Selecting from crystals of two elements by maximum zone-centre phonon frequency without LO shift

Which of 14 crystals of two elements has a maximum zone-centre phonon frequency without LO shift of 326 cm⁻¹? A deviation of up to 40 cm⁻¹ is accepted. The maximum zone-centre phonon frequency without LO shift is computed with PBEsol in VASP, for one crystal after another.

Each candidate has a mean nearest-neighbour distance from earlier calculations. These values are collected in the following table.

| candidate | mean nearest-neighbour distance (Å) |
|---|---|
| BaSi2 (P-3m1) | 2.70 |
| PtRu (R-3m) | 2.71 |
| Pt3Re (I4/mmm) | 2.73 |
| SrC2 (C2/c) | 1.75 |
| AlAu (Fd-3m) | 2.79 |
| NiHg (CsCl type) | 2.68 |
| LaSi2 (P4_132) | 2.61 |
| MgTe3 (P-42_1m) | 2.86 |
| TaPd (P4/mmm) | 2.78 |
| GaAu3 (Cu3Au type) | 2.87 |
| Al5Cu (P-3m1) | 2.70 |
| RbO2 (I4/mmm) | 1.81 |
| AlCu (WC type) | 2.57 |
| PtRu2 (CdI2 type) | 2.61 |

In earlier results for crystals of two elements, the mean nearest-neighbour distance and the maximum zone-centre phonon frequency without LO shift mostly move in opposite directions. Candidates with a larger mean nearest-neighbour distance are therefore expected to have a lower maximum zone-centre phonon frequency without LO shift. This guides the choice. The first candidate is GaAu3. Its maximum zone-centre phonon frequency without LO shift comes out as 141 cm⁻¹. Since the value is too low, the next crystal needs a smaller mean nearest-neighbour distance. Pt3Re has a mean nearest-neighbour distance of 2.73 Å. Its calculated value is 190 cm⁻¹. This result is too low. The next candidate therefore has a smaller mean nearest-neighbour distance. It is PtRu2, with a mean nearest-neighbour distance of 2.61 Å. Its result is 265 cm⁻¹. A linear estimate from the last two results points to a mean nearest-neighbour distance of about 2.51 Å. The closest remaining candidate is AlCu, with 2.57 Å. Its result is 317 cm⁻¹. The sought crystal has been found. No further candidates are checked.